Setting the transverse strain of HfTi2CN2 (Imm2) by varying the strain along [100] under uniaxial stress

Which strain along [100] under uniaxial stress gives HfTi2CN2 (Imm2) a transverse strain of 0.23 %, within 0.02 %? We address this with PBEsol calculations in VASP. Calculations are available only at -1, -0.5, +0.5 and +1 %.

The first run, at +0.5 %, gives -0.11 %. The current result is too low. It is known that a crystal that is stretched in one direction usually shrinks across it. This points to -1 %, which yields 0.22 %. At -1 %, we obtain 0.22 %. This satisfies the target of 0.23 %.